# Finding the biaxial strain in the (001) plane that gives In8As5P3 (Pm) the wanted in-plane stress

For In8As5P3 (Pm), the biaxial strain in the (001) plane is varied until the in-plane stress is −2.535 GPa within 0.200 GPa. Each run is a PET-OMat-S+D3(BJ) calculation in UPET. Possible settings: -2, -1, +1 and +2 % only.

Starting at +1 %: 1.159 GPa. More stretching needs more tensile stress. With the current value too high, that points to −1 %, which gives −1.214 GPa. Following a straight line through the last two runs, about −2.1 % should hit the target. At −2 %, the nearest setting available, the result is −2.501 GPa. This is within the tolerance, so the search ends.